Calculations with PET-OMat-S in UPET are used to find the biaxial strain in the (001) plane for which V2WCN2 (Amm2) attains a density of 9.381 g/cm³, to within 0.030 g/cm³. The settings considered here are restricted to 0, +1.5, +3 and +4.5 %.

At 0 %, a value of 9.596 g/cm³ is obtained.

It is known that stretching a crystal usually lowers its density. With the current value too high, the calculation was therefore repeated at +1.5 %, which yielded 9.395 g/cm³. With this value, the target of 9.381 g/cm³ is met within the tolerance, so the search was ended after two runs.